**Which of the crystals that contain hafnium has the wanted maximum zone-centre phonon frequency without LO shift**

We seek, among 9 crystals that contain hafnium, one with a maximum zone-centre phonon frequency without LO shift of 735 cm⁻¹ (tolerance 20 cm⁻¹). Candidates are calculated one by one with SevenNet-l3i5 in SevenNet.

Earlier calculations give the volume per atom of each candidate, listed below.

```
candidate   structure  volume per atom (Å³)
Zr2HfPb3O9       Cmmm                  14.8
Sr2HfTiO6        Amm2                  13.4
HfTiNiSi2       I-4m2                  15.1
SrHfCu10       P6/mmm                  14.8
Hf2TiSe6         Immm                  22.5
HfTi2WO8         Imm2                  11.7
HfAl2PbO6       I-42m                  10.5
HfPd4Ge         P-6m2                  16.2
HfTiSiC           R3m                  14.3
```

In earlier results for crystals that contain hafnium, the volume per atom and maximum zone-centre phonon frequency without LO shift mostly move in opposite directions, a larger volume per atom going with a lower maximum zone-centre phonon frequency without LO shift. This shapes the choice.

1. The calculation for HfTiNiSi2, taken first, gives 492 cm⁻¹.
2. Too low, so HfTi2WO8 is tried next, with its smaller volume per atom of 11.7 Å³. Result: 721 cm⁻¹.

This is the crystal we were looking for, so the search ends here.